## A screen of films that contain bromine by ionisation energy

The task is to find, among 10 films that contain bromine, one with an ionisation energy of 5.43 eV, to within 0.10 eV. Each candidate is calculated separately with LDA in GPAW 26.7.0.

For each candidate, the band gap is already known from previous calculations:

| candidate | crystal structure | film | band gap (eV) |
|---|---|---|---|
| BaSrCuBrO2(11-20) | R3m | 6.1 Å | 1.3 |
| K2BrCl(11-20) | R-3m | 4.4 Å | 4.3 |
| CsPbBr3(100) | I4/mcm | 11.9 Å | 2.1 |
| Na2BrCl(11-20) | R-3m | 4.0 Å | 4.1 |
| LiBr(001) | rock salt | 10.8 Å | 4.9 |
| Y3C2Br(11-20) | P-3m1 | 7.2 Å | 0.4 |
| Zn2AsBr(11-20) | R3m | 4.0 Å | 2.3 |
| Na4Br2O(001) | I4/mmm | 14.5 Å | 2.2 |
| RbBr(110) | CsCl type | 22.4 Å | 3.7 |
| TiBrCl(101) | P4/nmm | 10.8 Å | 0.3 |

For films that contain bromine, previous results suggest a simple guide: where the band gap is larger, the ionisation energy is mostly higher as well. The candidates are picked with this in mind.

The first candidate is K2BrCl(11-20), with an ionisation energy of 6.05 eV. Because this is too high, we try RbBr(110), which has a smaller band gap (3.7 eV), and obtain 5.44 eV. With this result the search is complete, and this is the crystal that was looked for.